# A target minimum direct gap among crystals of space group C2/m

Which of 9 crystals of space group C2/m has a minimum direct gap of 0.869 eV, within 0.090 eV? To find out, we run PBEsol calculations in the unnamed plane-wave code, one candidate per run. Here is the formation energy for every candidate, taken from earlier calculations:

| candidate | formation energy (eV/atom) |
|---|---|
| Sr2MgB2Se6 | -0.9322 |
| InB2N3 | -0.4012 |
| ZnSnO3 | -1.5916 |
| Ba2SrCaLi4Bi4 | -0.8694 |
| YAlN2 | -1.2944 |
| Al2Ga2SnO8 | -2.2986 |
| V2CdO6 | -2.1377 |
| ScAl2Cu3O6 | -2.1829 |
| SnPb3Te4 | -0.3522 |

Because earlier results for crystals of space group C2/m show a higher formation energy mostly paired with a smaller minimum direct gap, the formation energy guides which candidate to try.

The first candidate is YAlN2, and it gives 0.710 eV. Below the target. Next is V2CdO6, whose formation energy is lower at -2.1377 eV/atom, giving 2.536 eV. Taking a straight line through the last two results, the target lands at a formation energy near -1.3678 eV/atom, so we try ZnSnO3, at -1.5916 eV/atom, and get 0.860 eV. So the search is over, since this crystal is the one being looked for.